Which of the crystals of space group P-43m has the wanted volume per atom: work so far

The question is which of 14 crystals of space group P-43m has a volume per atom of 25.057 Å³, within 0.800 Å³. We calculate the volume per atom with PBE in GPAW, one candidate at a time.

The mean atomic mass is already known for each candidate and is listed in the table below.

```json
[
  {"candidate": "Si3GeC4", "mean atomic mass (u)": 25.62},
  {"candidate": "Si3SnC4", "mean atomic mass (u)": 31.38},
  {"candidate": "HfTi3C4", "mean atomic mass (u)": 46.27},
  {"candidate": "Na3Ag5Se4", "mean atomic mass (u)": 77.02},
  {"candidate": "Zn3CdS4", "mean atomic mass (u)": 54.60},
  {"candidate": "SiGe7", "mean atomic mass (u)": 67.06},
  {"candidate": "Zn3CdTe4", "mean atomic mass (u)": 102.37},
  {"candidate": "AlIn3P4", "mean atomic mass (u)": 61.92},
  {"candidate": "Na3Li4AgS4", "mean atomic mass (u)": 27.74},
  {"candidate": "Mo3SiC4", "mean atomic mass (u)": 45.50},
  {"candidate": "Zn3CdSe4", "mean atomic mass (u)": 78.05},
  {"candidate": "Be4SeS3", "mean atomic mass (u)": 26.40},
  {"candidate": "SrLi3AlTe4", "mean atomic mass (u)": 71.76},
  {"candidate": "Ge3As4", "mean atomic mass (u)": 73.94}
]
```

For crystals of space group P-43m, previous results suggest that the mean atomic mass and the volume per atom tend to rise together: a higher mean atomic mass mostly means a larger volume per atom. The search makes use of this. The first candidate is Mo3SiC4, and its volume per atom comes out as 12.319 Å³. Too low. We therefore moved to a higher mean atomic mass and took Zn3CdSe4, with 78.05 u. It yields 24.944 Å³. The result lies close enough to 25.057 Å³, which makes this crystal the one we wanted. The search ended after two runs.